## Finding the biaxial strain in the (10-10) plane at which AlN (wurtzite) reaches a given in-plane stress

We searched for the biaxial strain in the (10-10) plane that brings the in-plane stress of AlN (wurtzite) to -4.5 GPa within 0.4 GPa, using MEAM in LAMMPS 22 Jul 2025. The possible settings are -1.6, -0.8, +0.8 and +1.6 %, and no others.

The run at +0.8 % comes first and gives 2.4 GPa.

The value so far is too high. Since more stretching needs more tensile stress, the next setting is -1.6 %, which gives -4.3 GPa. The target, -4.5 GPa, is met within tolerance, and the search ends.